**Data on TiFe2BiO6 (R3): mean nearest-neighbour distance versus biaxial strain in the (0001) plane**

Calculations with PBEsol in VASP 6.6.1 were used to determine at which biaxial strain in the (0001) plane the mean nearest-neighbour distance of TiFe2BiO6 (R3) comes to 1.995 Å, within 0.002 Å. Runs are available at -1, 0, +1 and +2 % and at no other settings, which means the setting in question can only be one of these.

The search begins at −1 %, where the result is 1.977 Å. It is known that stretching a crystal usually moves its atoms apart. With the current value too low, this pointed the search toward 0 %, and the run there gave 1.984 Å.

A straight line through the last two runs reaches the target at about +1.6 %, so the nearest available setting, +2 %, is taken next and gives 2.000 Å. Drawing a straight line through the two most recent points puts the target at roughly +1.4 %, and the run at +1 %, the nearest available setting, yields 1.992 Å. Although 1.995 Å falls between the results of the adjacent settings +1 % and +2 %, neither lies within the tolerance, so the search ends without a match. The best available setting is +1 %, giving 1.992 Å, and interpolating linearly between the two results gives about +1.4 %.